**Finding the strain along [0001] under uniaxial stress that gives Ti9Nb (P-6m2) the right volume per atom**

Calculations with r2SCAN in VASP 6.6.1 are used to track down the strain along [0001] under uniaxial stress at which the volume per atom of Ti9Nb (P-6m2) comes to 17.65 Å³, allowing a margin of 0.02 Å³. Runs are available at -3, -1.5, 0, +1.5 and +3 % and at no other settings.

To begin with, a run at 0 % gives 17.41 Å³. It is known that stretching a crystal usually gives it more volume. Since the value found so far is too low, the search shifts accordingly to +1.5 %, where the result is 17.53 Å³. Fitting a straight line to the last two points puts the target near +3.0 %. At +3 %, the nearest setting available, the result is 17.65 Å³. That is within the tolerance, so the search ends there, after three runs.